# A crystal with a chosen surface energy among films that contain arsenic

We look for a crystal among 14 films that contain arsenic with a surface energy of 0.56 J/m². A result within 0.03 J/m² counts. Each candidate is calculated on its own with PBE in VASP.

The table below lists the mean nearest-neighbour distance of each candidate. These values come from earlier calculations.

```
candidate          crystal structure    film  mean nearest-neighbour distance (Å)
Ga2AsP(110)                   Pmc2_1  10.3 Å                                 2.38
In3AsP2(010)                    Imm2  19.2 Å                                 2.58
Al5As4P(11-20)                   R3m   8.0 Å                                 2.42
AlAs(110)                zinc blende   8.0 Å                                 2.46
Ga2In3As2P3(100)                Imm2   8.3 Å                                 2.49
Al3B2As3P2(11-20)                R3m   5.6 Å                                 2.15
Ta2AsP(11-20)                  P-6m2   5.0 Å                                 2.55
NbMoAs4(100)                    C2/m   8.4 Å                                 2.71
CaAl2InAs(11-20)                P3m1   6.6 Å                                 2.73
Al4AsP3(010)                      Cm   3.9 Å                                 2.32
LaNi2As2(100)                 P4/nmm   4.3 Å                                 2.46
In5SbAs2P2(100)                 Imm2   6.6 Å                                 2.63
GaNi2As(100)                  Pmn2_1   6.9 Å                                 2.34
CuAs2(100)                      Pnnm   4.7 Å                                 2.35
```

For films that contain arsenic, earlier results show that the mean nearest-neighbour distance and the surface energy mostly move in opposite ways. So a larger mean nearest-neighbour distance points to a lower surface energy. I chose candidates with this in mind.

Our first candidate is CaAl2InAs(11-20), with a calculated surface energy of 0.43 J/m². The result is below the target. The next candidate should have a smaller mean nearest-neighbour distance. We choose NbMoAs4(100), at 2.71 Å. It gives 0.34 J/m². NbMoAs4(100) did not behave as expected. Its result is further from the target. This shows that mean nearest-neighbour distance is not the only factor. We keep searching. Since the result is too low, we look for a smaller mean nearest-neighbour distance. In5SbAs2P2(100) has 2.63 Å. Its result is 0.49 J/m². We draw a straight line through the last two results. It meets the target at a mean nearest-neighbour distance of about 2.59 Å. The nearest remaining crystal is In3AsP2(010) (2.58 Å). Its result is 0.58 J/m². This result is within the tolerance, so the search is over. This is the crystal we wanted.